Finding the biaxial strain in the (0001) plane that gives SiC (R3m) the wanted density

The question is at which biaxial strain in the (0001) plane the density of SiC (R3m) reaches 3.311 g/cm³, within 0.004 g/cm³. We answer it with PET-MAD-S 1.6+D3(BJ) calculations in UPET. We can only run the calculation at a fixed set of settings, namely -1.5, -1, -0.5 and 0 %.

The first run, at 0 %, gives 3.251 g/cm³. The current value is too low. It is known that stretching a crystal usually lowers its density. Following that, the next setting is −1 %, with a result of 3.310 g/cm³. So the result falls within the tolerance, and the search is finished after two runs.